Choosing the biaxial strain in the (001) plane that gives Ta2O5 (Pmm2) a wanted band gap

The question here is at which biaxial strain in the (001) plane the band gap of Ta2O5 (Pmm2) reaches 1.80 eV, within 0.01 eV, and we answer it with PBEsol calculations in ABINIT. What we have to work with is a fixed set of settings, namely 0, +1, +2 and +3 %.

First we try 0 %. That gives 1.98 eV.

The first run lay at the limit of the available settings, and its value is too high. Of the settings left, +2 % is taken next. The result is 1.85 eV.

The linear estimate from the last two runs is about +2.8 %. We take +3 %, as close as we can get, which gives 1.79 eV.

So we have hit the target of 1.80 eV within the tolerance, and it took three runs in total.